I looked for the pressure at which TaMo7 (C2/m) has a lattice parameter c of 5.44 Å, within 0.01 Å. The runs used r2SCAN in GPAW. Keep in mind that the settings are limited to 0, 4, 8 and 16 GPa.

I began with a run at 0 GPa. It came out at 5.49 Å. So far the value is too high. Since pressure usually shortens the lattice parameters, the next setting should be 8 GPa. It gives 5.43 Å.

This lies within the tolerance of the target. The search took two runs. Interpolating between runs, exactly 5.44 Å would be reached at about 6.67 GPa.